Calculations with PBEsol in VASP were used to establish at which biaxial strain in the (001) plane the volume per atom of Nb3Al5 (Pmmm) comes to 16.046 Å³, with a tolerance of 0.030 Å³. Of all conceivable settings, runs are possible only at -1.5, -0.75, 0, +0.75 and +1.5 %.

The first setting tested was -0.75 %, giving 15.897 Å³. As the result is too low and stretching a crystal usually gives it more volume, the search was moved accordingly. With 0 %, 16.030 Å³ was obtained. This is within the tolerance of the target, and the search was ended after two runs.